The search concerned 9 sheets that contain iodine. An ionisation energy of 6.06 eV, with a tolerance of 0.05 eV, was to be found, and the candidates were calculated one at a time at the LDA level with VASP 6.6.1. The geometries used were obtained from a preceding relaxation with PBE+D3(BJ).

The table below gives the band gap of each candidate, as obtained in earlier calculations.

```
candidate          form  band gap (eV)
BiI3           2 layers           2.32
Ga2Te2ICl      4 layers           1.37
LaYI2O2        2 layers           3.42
AsI3           2 layers           1.97
Bi2PICl2       2 layers           0.96
CaPb3I8        2 layers           2.57
CdGeI4         2 layers           1.73
BiSbS2I2       2 layers           1.51
CuI        single layer           1.95
```

For sheets that contain iodine, it was found earlier that the ionisation energy is mostly higher where the band gap is larger. This trend is used in selecting candidates.

BiI3 was calculated first, yielding an ionisation energy of 6.58 eV. Since the last result was too high, a candidate with a smaller band gap was taken. For CdGeI4 (1.73 eV), 6.07 eV was obtained. This crystal meets the tolerance and is recorded as the result of the search, which required two runs.